**Which pressure brings CoRuSi4 (P4/mmm) to the wanted lattice parameter c?**

The task is to find the pressure that brings the lattice parameter c of CoRuSi4 (P4/mmm) to 5.84 Å, within 0.01 Å. Calculations with PBE in GPAW answer it. At present the workflow accepts just the settings 0, 4, 8 and 16 GPa.

At 0 GPa, the first calculation yields 5.92 Å. The current value is too high, and pressure usually shortens the lattice parameters. The next run therefore uses 8 GPa and returns 5.88 Å. A linear estimate from the last two runs puts the target near 16.0 GPa. We run the nearest available setting, 16 GPa, and get 5.84 Å. This falls within the tolerance, which completes the search in three runs.

The following table collects every run from the steps above in the order we carried them out.

<table>
<tr><th>pressure (GPa)</th><th>c (Å)</th></tr>
<tr><td>0</td><td>5.92</td></tr>
<tr><td>8</td><td>5.88</td></tr>
<tr><td>16</td><td>5.84</td></tr>
</table>